The search covers 14 crystals that contain palladium. For each candidate, VASP calculates the linear thermal expansion coefficient at 300 K with PBEsol. The target is 20.5 ×10⁻⁶/K, with a tolerance of 0.3 ×10⁻⁶/K.

The table below gives the known shear modulus of each candidate. The values are taken from earlier calculations.

| candidate | shear modulus (GPa) |
|---|---|
| Sc2NiPdSb2 (P-4m2) | 59.9 |
| CsRbPdC2 (P3m1) | 13.5 |
| ZrPdGe (half-Heusler) | 59.1 |
| MgPd3 (Cu3Au type) | 48.2 |
| LuPd2Si2 (I4/mmm) | 52.4 |
| HfInPd2 (Heusler) | 40.6 |
| TlPd3 (I4/mmm) | 46.7 |
| TaPd2 (Immm) | 86.9 |
| Pd3Rh (Cu3Au type) | 78.4 |
| HfPdPb (half-Heusler) | 53.5 |
| NbPd3 (I4/mmm) | 96.2 |
| BaPdAs (P-6m2) | 26.4 |
| LiSc3Pd4 (Im-3m) | 29.2 |
| ZrPdSi (Pnma) | 99.7 |

Earlier results cover crystals that contain palladium. They show that a higher shear modulus mostly comes with a smaller linear thermal expansion coefficient at 300 K. The workflow uses this to pick candidates.

TaPd2 is calculated first. It gives 8.6 ×10⁻⁶/K. The value falls short of the target. A crystal with a lower shear modulus is chosen next: CsRbPdC2, at 13.5 GPa. It gives 20.3 ×10⁻⁶/K. The calculation for CsRbPdC2 yields 20.3 ×10⁻⁶/K, which satisfies the target. No further candidates are needed. The search used two runs.